# Searching among crystals of space group P3m1 for a target density

Here the question was which of 16 crystals of space group P3m1 reaches a density of 4.6 g/cm³, to within 0.3 g/cm³. The candidates were done one after another with PBEsol in the unnamed code. For each candidate, the mean atomic mass is already known, as listed below.

```
candidate    mean atomic mass (u)
CuAgRu                         91
VMoC                           53
Al2GaB3P6                      28
TaMo2CN2                       69
ZnCuO2                         40
MgCd5Te3Se3                   101
CuPd2Sb                       100
Al2PN                          25
TaWMoN3                        84
Li3Au3AsP                      90
NiRu6Mo3                       95
GaB2SbAs2                      60
ZrHfTiN3                       60
V6Ge7Pb2C                      78
SrGaGeH                        58
Fe3Co10Pt                      68
```

A helpful pattern from earlier work on crystals of space group P3m1 is that those with a higher mean atomic mass mostly have a higher density. We can use that to decide which candidate to try.

The search begins with ZrHfTiN3. Its density is 9.2 g/cm³. This is more than the target, which points toward a lower mean atomic mass. Al2PN, with 25 u, gives 2.7 g/cm³. A linear estimate from the last two runs gives a mean atomic mass of roughly 35 u. The nearest crystal still available is ZnCuO2 (40 u), with a result of 5.8 g/cm³. A straight line through the last two results puts the target at a mean atomic mass of about 34 u. Of the crystals left, Al2GaB3P6 comes nearest (28 u), and it gives 3.0 g/cm³. So the search ends here with no hit. It is worth seeing how that conclusion is reached. The results and the guiding rule together say the wanted crystal should have a mean atomic mass between 28 u and 40 u, and when I checked the candidates we had not run yet, none of them fell between those values. The closest result was ZnCuO2's, at 5.8 g/cm³.